Aim of this series: the share of Hf replaced by Zr giving HfO2 (P4_2/nmc) a band gap of 5.86 eV within 0.03 eV, found from runs with HSE06 in VASP. We could run the calculations at 0, 25, 50, 75 and 100 %, and at no other settings.

The first run, at 100 %, gave 5.74 eV.

The result of the first run, made at an end of the range of settings, was too low. That left only the settings on one side. 50 % was tried next and gave 5.98 eV.

The last two results, joined by a straight line, put the target near 75 %. The next run was at 75 %, the closest available, and gave 5.85 eV.

That met the target within the tolerance. The search was closed after three runs.